This part of the data set asks which of 9 films with (10-11) faces has an electron affinity of 0.66 eV, within 0.10 eV. The electron affinity is calculated for one candidate at a time with r2SCAN in VASP 6.6.1. Previous calculations provide the band gap of each candidate. They are summarised in the table below.

\begin{tabular}{lrrr}
\hline
candidate & crystal structure & film & band gap (eV) \\
\hline
LuInO3(10-11) & R-3 & 9.2 Å & 2.178 \\
La2SO2(10-11) & P-3m1 & 9.3 Å & 3.279 \\
GeSb2Te2Se2(10-11) & R-3m & 10.6 Å & 0.206 \\
C(10-11) & R-3 & 3.9 Å, H-capped & 4.066 \\
BaCd2P2(10-11) & P-3m1 & 3.4 Å & 1.621 \\
GaSiO3(10-11) & P-31m & 10.1 Å & 3.767 \\
B(10-11) & R-3m & 4.0 Å & 0.176 \\
CdTiO3(10-11) & R-3 & 13.0 Å & 3.161 \\
CaMg2Sb2(10-11) & P-3m1 & 7.1 Å & 1.404 \\
\hline
\end{tabular}

Within films with (10-11) faces, previous results show an opposite trend between the two properties: as the band gap increases, the electron affinity mostly decreases. The next candidate is chosen with this in mind.

1. For the first candidate, CdTiO3(10-11), the calculation gives 3.24 eV.
2. The last result is too high, so a crystal with a larger band gap is next: C(10-11), whose band gap is 4.066 eV. It gives 0.72 eV.

This crystal fits the search, and no further candidates are needed.